Which biaxial strain in its plane gives WSe2 (single layer) a minimum direct gap of 1.774 eV, within 0.010 eV? Runs with PBEsol in CP2K 2026.2 are used to find it. Runs are available only at -0.5, 0, +0.5 and +1 %.

The first setting is 0 %. It gives 1.700 eV. This lies below the target. A single run cannot show the trend, so the next run is at -0.5 %. The result is 1.770 eV. The search finished after two runs. The last result is within the tolerance.